In this exercise I search 8 crystals of space group Immm for a minimum direct gap of 0.33 eV, within 0.07 eV, calculating one candidate at a time with LDA (VWN) in FLEUR. For the structures themselves I relied on a prior relaxation with PBE.

Below is the mean atomic mass of all candidates, known before the search.

```
candidate	mean atomic mass (u)
Hf2SnO6	63.5
Ce2ZrO6	51.9
Si2GeSnO8	31.3
Pb3Se2S	135.3
Pb3TeSe2	151.2
Hf2TiO6	55.6
HfTi3O8	37.5
HfSi2SnO8	40.1
```

Earlier results for crystals of space group Immm show that those with a higher mean atomic mass mostly have a smaller minimum direct gap. I use this to choose the next candidate. My first calculation is for Ce2ZrO6, which gives 1.96 eV. Since the value is too high, I move to Pb3TeSe2, whose mean atomic mass is higher at 151.2 u. The result is 0.34 eV. This is the crystal I was after, which ends the search.